## Setting the mean nearest-neighbour distance of GaMo3 (Pm-3n) by varying the pressure

At which pressure does the mean nearest-neighbour distance of GaMo3 (Pm-3n) reach 2.544 Å, within 0.001 Å? Calculations with PBE in VASP answer this. Runs can only be done at 0, 1.5, 3 and 4.5 GPa. Nothing in between is available.

At 0 GPa, the first calculation yields 2.557 Å. We know that pressure usually brings the atoms closer together. With the value so far too high, the next setting to try is 3 GPa. It gives 2.546 Å. Right direction, but too short a step. The run at 4.5 GPa, further on, yields 2.541 Å. The search ends without a setting inside the tolerance. 2.544 Å falls between the results for 3 GPa and 4.5 GPa. Closest: 3 GPa, with 2.546 Å. Interpolating linearly between the two gives roughly 3.6 GPa.